The aim is to find the biaxial strain in the (11-20) plane giving Tl8Te2SeC4S (R3m) a strain normal to the plane of -1.4 %, accurate to 0.2 %. Each run is a PBEsol calculation in the unnamed plane-wave code. The set of possible runs is fixed: -2, -1, +1 and +2 %.

The first run, at -1 %, gives 0.9 %. As a crystal that is stretched in a plane usually gets thinner across it, and the result so far is too high, +1 % is tried next. It yields -0.9 %.

Drawing a straight line through the last two results puts the target at roughly +1.6 %. We therefore run at +2 %, the closest setting available, and get -1.5 %. The result lies within the tolerance, which ends the search after three runs.